At which pressure does the maximum zone-centre phonon frequency without LO shift of ZrNbSi2 (Pmmm) reach 413 cm⁻¹, within 1 cm⁻¹? We answer this with PET-OMAD-S calculations in UPET. The choice is restricted to the settings 0, 2.5, 5, 7.5 and 10 GPa, since runs are possible at these values only.

A first calculation at 0 GPa yields 398 cm⁻¹. With the first run already at an end of the range and its value too low, there was just one direction left to go. Moving that way to 2.5 GPa gave 405 cm⁻¹. A linear estimate through the two most recent results points to about 5.4 GPa. At 5 GPa, the nearest setting available, we get 413 cm⁻¹. This meets the tolerance, and the search ends here, having taken three runs in total.

The following table brings together each of the runs described above, kept in their original order.

| pressure (GPa) | max. phonon at Γ, no LO shift (cm⁻¹) |
|---|---|
| 0 | 398 |
| 2.5 | 405 |
| 5 | 413 |